**Searching among crystals that contain germanium for a target band gap**

Out of 9 crystals that contain germanium, we wanted the one whose band gap is 1.151 eV, give or take 0.090 eV. Each candidate was calculated in turn with HSE12, using VASP. The crystal structures themselves had been relaxed beforehand with a different method, r2SCAN. Before starting, we already had the mean atomic mass for all candidates, given in the following table.

| candidate | structure | mean atomic mass (u) |
|---|---|---|
| Cu2HgGeTe4 | I-42m | 114 |
| ZnCu2GeSe4 | I-42m | 73 |
| Cu2HgGeTeS3 | Cm | 78 |
| Si7Ge | P-4m2 | 34 |
| GeO2 | Pbca | 35 |
| ZnCu2GeTe4 | I-4 | 97 |
| Cu2HgGeTe2S2 | Fmm2 | 90 |
| Cu2HgGeS4 | I-42m | 66 |
| Si3GeC4 | P3m1 | 26 |

Earlier results for crystals that contain germanium show that those with a higher mean atomic mass mostly have a smaller band gap. That gives a sensible way to choose which candidate to try.

The search begins with ZnCu2GeTe4. Its band gap is 0.796 eV. The result is below the target. I therefore moved to a crystal with a lower mean atomic mass, namely Cu2HgGeTe2S2 (90 u), which gives 0.738 eV. The result for Cu2HgGeTe2S2 moved away from the target, against the rule of thumb, so the mean atomic mass is not all that counts. The search goes on. Since the value falls short, the next candidate is ZnCu2GeSe4, whose mean atomic mass of 73 u is lower. The result is 1.200 eV. This crystal is the answer, since its result is within the tolerance of the target.